Which of 11 crystals that contain platinum has an electronic permittivity of 16.91, within 0.60? We calculate the electronic permittivity with PBEsol in VASP, one candidate after another.

Earlier calculations give the band gap of each candidate, as the following table lists.

```
candidate,structure,band gap (eV)
Sr2PtTeO6,C2/m,1.929
HfPtSi,half-Heusler,1.330
ZrPtGe,half-Heusler,1.245
TiPtSi,half-Heusler,0.896
Cs2Pt3S4,Fmmm,1.543
Cs2PtH6,Fm-3m,3.772
Cs2PtF6,P-3m1,2.609
Rb2Pt3S4,Fmmm,1.327
Li2PtF6,P4_2/mnm,2.433
Ag2PtF6,P-3m1,1.704
ZrPtSi,half-Heusler,1.395
```

Earlier results establish a rule that holds for crystals that contain platinum: as the band gap rises, the electronic permittivity mostly falls. This rule steers the search.

We begin with Cs2Pt3S4, which gives 6.33. We continue with TiPtSi, whose band gap is smaller at 0.896 eV, because the last result is too low. This yields 17.94. A linear estimate from the last two results places the target near a band gap of 0.953 eV. The nearest remaining candidate is ZrPtGe (1.245 eV), which yields 17.24. The result matches the target within the tolerance, which identifies this crystal as the one sought.